### The share of Pb replaced by V required for a given lattice parameter c of PbSe2 (I4/mcm)

The question considered here is at which share of Pb replaced by V the lattice parameter c of PbSe2 (I4/mcm) reaches 8.0661 Å, to within 0.0100 Å. It is answered by calculations with SevenNet-0 in SevenNet. The available settings are restricted to 0, 6.25, 12.5 and 25 %, and no intermediate values can be computed.

A first calculation at 12.5 % yields 7.8125 Å. This is too low. Since a single run does not show in which direction to proceed, a second run is made at 6.25 %. It gives 7.9626 Å. Drawing a straight line through the two most recent results, one expects the target at roughly 1.9 %. At 0 %, the nearest setting to this, the value is 8.0713 Å. The result is thus close enough to the target, and the search is complete after three runs.

The following table gives all runs in the order in which they were made.

| share replaced (%) | c (Å) |
|---|---|
| 12.5 | 7.8125 |
| 6.25 | 7.9626 |
| 0 | 8.0713 |